I search 10 crystals that contain magnesium for a cohesive energy of 5.107 eV/atom ± 0.070 eV/atom, calculating one candidate after another with r2SCAN in VASP 6.6.1. The crystal structures were relaxed beforehand with HSE06. Below, I list the known mean atomic mass of every candidate.

```
candidate	structure	mean atomic mass (u)
MgCdS2	P3m1	50
MgSe	rock salt	52
MgCdSe2	P-4m2	74
MgTe	rock salt	76
MgGeS3	R-3	39
MgCdS2	P-4m2	50
MgGeO3	R-3	29
MgZnO2	P3m1	30
SrMgO2	P4/mmm	36
MgTe	wurtzite	76
```

Within crystals that contain magnesium, earlier results link a higher mean atomic mass to a lower cohesive energy in most cases. I let this steer the search.

1. The first candidate is MgSe, and its cohesive energy comes out as 3.590 eV/atom.
2. Since the value falls short, I move to a lower mean atomic mass and choose MgGeO3 (29 u). The result is 5.141 eV/atom.

This is the crystal I was looking for, so the search ends here.